**Screening crystals of space group R-3c for a target minimum direct gap**

We sought which of 11 crystals of space group R-3c has a minimum direct gap of 7.054 eV, within 0.200 eV, calculating the minimum direct gap one candidate at a time with SCAN in VASP.

The following table collects the volumes per atom of the candidates, which are known from earlier calculations.

| candidate | volume per atom (Å³) |
|---|---|
| Al2O3 | 8.44 |
| LaAlO3 | 10.84 |
| MgCO3 | 9.14 |
| NaNO3 | 11.80 |
| Ga2O3 | 9.68 |
| LaScO3 | 13.29 |
| ZnCO3 | 9.26 |
| ScBO3 | 10.01 |
| LuScO3 | 13.31 |
| Cs6Br4O | 42.96 |
| In2O3 | 12.74 |

In earlier results for crystals of space group R-3c, crystals with a larger volume per atom mostly had a smaller minimum direct gap, which guides the selection here.

1. The first candidate is ZnCO3, with a calculated minimum direct gap of 5.276 eV.
2. As the result is too low, Al2O3 was taken next because of its smaller volume per atom, 8.44 Å³, and it gives 7.191 eV.

As this value agrees with 7.054 eV within the tolerance, this is the crystal sought, and the search ends here.